The question is at which share of Ge replaced by Pb the lattice parameter a of GeSiC2 (P3m1) reaches 3.39 Å, within 0.01 Å. I answer it with MACE-MPA-0 calculations in MACE 0.3.16. For this check, calculations are possible at 0, 33.3, 66.7 and 100 % only, and I cannot add intermediate settings.

A first calculation at 33.3 % yields 3.27 Å. Too low. A single run gives no direction, so I added a run at 0 % and got 3.18 Å. From the last two runs, a linear estimate points to about 78 %, so I chose 66.7 % as the nearest available setting. It gives 3.35 Å. Since the change went the right way but fell short, the next setting is 100 %, further along. Result: 3.39 Å. That meets the target within tolerance. I ended the search after four runs.